Biaxial strain in the (110) plane needed for a chosen minimum direct gap in KMgF3 (cubic perovskite)

Which biaxial strain in the (110) plane brings the minimum direct gap of KMgF3 (cubic perovskite) to 6.83 eV? We accept results within 0.01 eV. Each run is done with FLEUR at the LDA level. The geometries come from an earlier relaxation with PBE. The list of possible settings is fixed: -1, -0.5, 0, +0.5 and +1 %. Runs at other settings are not possible.

At -1 %, the first calculation gives 7.02 eV. Run one sat at the edge of the available settings. The value it gave was too high. So the search can only move one way from here. Next up is 0 %, which gives 6.95 eV.

Not far enough yet. Continuing in the same direction, we try +0.5 %. This gives 6.89 eV. The last two runs suggest, by a straight line, a setting of about +1.00 %. The closest we can use is +1 %. It gives 6.83 eV. The result falls within the tolerance. The search is done, with four runs in total.